Here we have 12 crystals of space group Cm that contain selenium, and we want the one whose band gap is 1.10 eV, give or take 0.03 eV. The band gap of each candidate gets calculated with HSE06@PBE in GPAW 26.7.0, one after the other. These calculations start from structures relaxed earlier with another method, namely PBE+D3(BJ).

Each candidate comes with a known mean atomic mass:

```
candidate      mean atomic mass (u)
W2MoSe3S3                        89
In6Te2Se3S                      101
Ga5In3TeSe7                      86
Ga8Se7S                          71
Sn3SeS5                          66
As2Se2S                          68
AlGa2In3Se4S2                    74
W3MoTe4Se4                      123
Zr2Se3S                          75
Bi3SbTe3Se2S                    132
HfSn2Se5S                        94
PtSn2SeS5                        75
```

Earlier results for crystals of space group Cm that contain selenium show that those with a higher mean atomic mass mostly have a smaller band gap, so we use that to choose.

We start with HfSn2Se5S, whose band gap comes out as 0.79 eV.

Below the target. Next is AlGa2In3Se4S2, whose mean atomic mass is lower at 74 u, giving 1.53 eV.

Drawing a straight line through these two points, the target falls near a mean atomic mass of 86 u. Closest among the remaining crystals is Ga5In3TeSe7 (86 u), which gives 1.10 eV.

This is the crystal that meets 1.10 eV, and we stop.